Screening crystals of space group P2_1/c for a chosen density

Which of 14 crystals of space group P2_1/c has a density of 4.91 g/cm³, within 0.30 g/cm³? The density is computed one candidate at a time with PET-OMat-S in UPET 0.3.1.

Each candidate's mean atomic mass is known in advance:

```
candidate  mean atomic mass (u)
K3GaSe3                    60.6
Ti2SeS                     51.7
Pb2O3                      92.5
MgAlPO5                    20.3
FeAsS                      54.3
TaSeN                      91.3
K2Mn2O3                    33.7
Y2Si2O7                    31.5
IrBi2                     203.4
SrVAs2                     72.1
HfVO4                      48.9
YNbO4                      41.0
BaZrAl2O6                  37.9
SnSe2O6                    41.4
```

The choice uses a trend from earlier results for crystals of space group P2_1/c: where the mean atomic mass is higher, the density is mostly higher too.

TaSeN goes first and gives a density of 10.26 g/cm³.

Too high. A lower mean atomic mass should help, so Y2Si2O7 (31.5 u) comes next and yields 3.96 g/cm³.

By a linear estimate the target needs a mean atomic mass of about 40.5 u. I ran YNbO4 (41.0 u), the nearest remaining, and got 5.03 g/cm³.

5.03 g/cm³ for YNbO4 is close enough to 4.91 g/cm³. That took three runs.